At which thickness of a film with (110) faces does the band gap of AlAs (zinc blende) reach 0.995 eV, within 0.009 eV? Calculations with PBE+D3(BJ) in GPAW are used to find out. Runs can be done only at 4.1, 8.1, 12.2 and 16.2 Å, and at no other settings.

Run one is at 8.1 Å and comes out at 1.098 eV. This is too high, and the right direction is not yet known. At 16.2 Å, the second run gives 0.975 eV.

One result is on each side of the target, at 8.1 Å and 16.2 Å. The run at 12.2 Å in between comes out at 0.997 eV. This is close enough to 0.995 eV, and the search ends.